Exercise: a search through crystals of space group P-3m1 for a chosen longitudinal speed of sound

Using PBE in the unnamed code, we look for a crystal with a longitudinal speed of sound of 6.1 km/s, within 0.1 km/s, among 10 crystals of space group P-3m1. The candidates are calculated one by one. For each candidate, the volume per atom is known from earlier calculations, as shown in the table.

| candidate | volume per atom (Å³) |
|---|---|
| GaInCu2O4 | 12.80 |
| V2In4O7 | 18.37 |
| TaRuN2 | 10.42 |
| YIn2N3 | 13.60 |
| MgPb2Te2Se | 30.66 |
| Mn2Pd | 14.75 |
| GaIn2SbAs2 | 24.03 |
| Fe3Co2Ni | 11.54 |
| AuPtSn2 | 22.22 |
| YSc2F9 | 18.10 |

Among crystals of space group P-3m1, earlier results show the longitudinal speed of sound mostly falling as the volume per atom rises: a larger volume per atom usually means a lower longitudinal speed of sound. This guides the search.

First we calculate V2In4O7 and obtain 3.1 km/s. Too low. Next is TaRuN2, whose volume per atom is smaller, at 10.42 Å³. Its result is 6.2 km/s. The result is within the tolerance, and this crystal is the one the search was after.